At which strain along [110] under uniaxial stress does ZrHfSiGeO8 (I-4m2) reach a volume per atom of 11.628 Å³, within 0.010 Å³? We determine this by PBE calculations with VASP 6.6.1. Keep in mind that calculations are possible at -3, -1.5, 0, +1.5 and +3 % and at no other settings.

At 0 %, the first calculation gives 11.531 Å³.
Known from physics: stretching a crystal usually gives it more volume. With the current value too low, the search moves to +3 % and obtains 11.631 Å³.
This lies within the tolerance around the target of 11.628 Å³, so the search ends after two runs.